### Screening crystals of space group P1 for a target volume per atom

Among 8 crystals of space group P1, the search looks for a volume per atom of 32.637 Å³, within 0.800 Å³. Each candidate is calculated in turn with LDA in VASP 6.6.1.

Each candidate's mean atomic mass is known beforehand, as listed below.

```
candidate	mean atomic mass (u)
Cs8Mg4Sb3AsI4	105.42
Y2AlGa2InN6	45.26
ZrHf3Te2S2O4	84.17
Li4SiGe3O10	24.10
Mg4Si3GeN8	22.89
Ga4B2Sb3P3	63.23
Sc2CdS4	47.22
Zr3HfTe2S2O4	69.62
```

Guide for crystals of space group P1, from earlier results: a higher mean atomic mass mostly comes with a larger volume per atom.

1. For Mg4Si3GeN8, the first candidate, the result is 10.696 Å³.
2. To bring the value up, Cs8Mg4Sb3AsI4 follows, whose mean atomic mass of 105.42 u is higher. Result: 42.523 Å³.
3. The last two results, on a straight line, call for a mean atomic mass near 79.78 u. ZrHf3Te2S2O4 comes closest with 84.17 u and gives 16.079 Å³.

Outcome: no match. The results and the search rule set a window for mean atomic mass from 84.17 u to 105.42 u. No untried candidate lies in the window. The closest result was 42.523 Å³, for Cs8Mg4Sb3AsI4.